For 12 crystals of space group R3, the band gap is computed one by one with revTPSS using VASP 6.6.1, until a value of 2.510 eV within 0.100 eV is found. The geometries used here had been relaxed with PBEsol. Each candidate is listed with its mean atomic mass, which is known beforehand.

```
candidate  mean atomic mass (u)
Pt4Bi7Sb                 197.08
Li2NbVO6                  25.37
FeRuBi2O6                 67.09
AlIn3O6                   46.74
Al2GaInS6                 43.09
Pt4Pb7Sb                 196.04
Zr3Ge3N8                  43.12
AlGa2InS6                 47.36
Li2TaNbO6                 38.37
Sc2AlBiO6                 42.19
Al3GaO6                   24.67
KNaNb2O6                  34.39
```

The choice is guided by earlier results for crystals of space group R3, in which the band gap is mostly smaller where the mean atomic mass is higher.

The first crystal calculated is Al2GaInS6, with a band gap of 1.957 eV. The value falls short of the target. Next, Al3GaO6 is chosen for its lower mean atomic mass (24.67 u), and 4.963 eV is obtained. A straight line through the last two results puts the target at a mean atomic mass of about 39.70 u. Of the candidates left, Li2TaNbO6 comes nearest, at 38.37 u. It gives 3.562 eV. Since the result is too high, a higher mean atomic mass is required. The candidate Sc2AlBiO6 (42.19 u) gives 2.563 eV. This is the crystal that was sought, and the search ends after four runs.